### Strain along [0001] under uniaxial stress needed for a given density in CoPt (R-3m)

Which strain along [0001] under uniaxial stress gives CoPt (R-3m) a density of 15.60 g/cm³, to within 0.01 g/cm³? MEAM runs in LAMMPS settle this. Runs are possible only at the following settings: -4.5, -3, -1.5 and 0 %.

The search starts at 0 %, which gives 15.49 g/cm³. The result so far is too low. As stretching a crystal usually lowers its density, the search moves to −1.5 %, which yields 15.57 g/cm³. The change was in the right direction but too small, so the next run is further on, at −3 %. It gives 15.64 g/cm³. Result: no setting qualifies. The neighbours −3 % and −1.5 % bracket 15.60 g/cm³ without reaching the tolerance. −1.5 % is nearer, with 15.57 g/cm³. On a straight line between them, 15.60 g/cm³ is reached at about −2.1 %.

The runs above, listed in the order in which they were carried out:

| strain (%) | density (g/cm³) |
|---|---|
| 0 | 15.49 |
| −1.5 | 15.57 |
| −3 | 15.64 |